Finding the pressure at which TaC (rock salt) reaches a target maximum zone-centre phonon frequency without LO shift

For TaC (rock salt), the pressure is varied until the maximum zone-centre phonon frequency without LO shift comes to 570.99 cm⁻¹, within 2.00 cm⁻¹. The calculations use r2SCAN in the unnamed code. No settings other than 0, 5, 10 and 15 GPa can be run.

The search begins at 0 GPa, which gives 540.87 cm⁻¹. Too low at the extreme setting, so the next run moves inward. At 10 GPa the result is 571.82 cm⁻¹. This is within the tolerance, and the search ends after two runs. Exactly 570.99 cm⁻¹ corresponds to roughly 9.73 GPa, interpolated between the runs.